At which strain along [110] under uniaxial stress does the volume per atom of Sr2TiO4 (I4/mmm) reach 13.731 Å³, within 0.020 Å³? I answered this with PBEsol calculations in CP2K 2026.2. I have 0, +1.5, +3 and +4.5 % to choose from when setting up runs, and nothing in between.

At 0 % the result is 13.609 Å³. The result so far is too low. Since stretching a crystal usually gives it more volume, I moved to +3 %, which gives 13.828 Å³. Drawing a straight line through the last two results puts the target near +1.7 %. So next is +1.5 %, giving 13.717 Å³. This meets the target of 13.731 Å³ within the tolerance, and I stopped after three runs.